For ZrHfCN (P4/mmm), we search for the pressure that gives a density of 10.36 g/cm³ within 0.01 g/cm³, calculating each setting with PBEsol in the unnamed code. Keep in mind that calculations are available only at 0, 1.5, 3 and 4.5 GPa, so the answer has to be one of these settings.

We start at 0 GPa and obtain 10.19 g/cm³. So far the result is too low. Recall that pressure raises the density. Following that, we try 3 GPa next and obtain 10.31 g/cm³. A linear estimate from the last two points puts the target near 4.2 GPa. We take the closest setting, 4.5 GPa, and obtain 10.36 g/cm³. That is close enough to the target of 10.36 g/cm³, and the search ends after three runs.